For MoSe2 (R3m), which number of layers brings the minimum direct gap to 1.326 eV? We accept a result within 0.010 eV. Calculations are done with PBE+D3(BJ), using GPAW 26.7.0. The available settings are 1, 2, 3 and 4 layers. No other values can be run.

First run: 2 layers. Result: 1.469 eV.

That is above the target. A single run cannot tell the direction, so we also try 4 layers. It gives 1.327 eV.

The result lies within the tolerance, so the search is over.